The question is which of 8 crystals of four elements has an effective hole mass of 0.46 mₑ, within 0.03 mₑ. To answer it, the effective hole mass is calculated with r2SCAN in VASP 6.6.1, one candidate after the other. The crystal structures had been relaxed with rVV10 before these calculations.

For each candidate, the band gap is already available from earlier calculations.

```
candidate   structure  band gap (eV)
GeBiSbSe4         R3m            0.4
Pb4TeSeS2          Pm            0.6
Sc3GeSbSe7       P3m1            1.1
Ge2SnPbSe4         Pm            1.0
GeBiSbTe4         R3m            0.4
MgGeSn2O4          Pm            1.3
ScGe2SbTe5       P3m1            0.4
Sn4TeSeS2          Pm            0.7
```

Earlier results for crystals of four elements show that those with a larger band gap mostly have a larger effective hole mass. This guides the choice of candidates. For MgGeSn2O4, the first candidate, the calculated effective hole mass is 1.08 mₑ. Too high. A smaller band gap should help, so Sn4TeSeS2 (0.7 eV) comes next and yields 0.48 mₑ. This crystal is the one that was looked for, and the search ends here.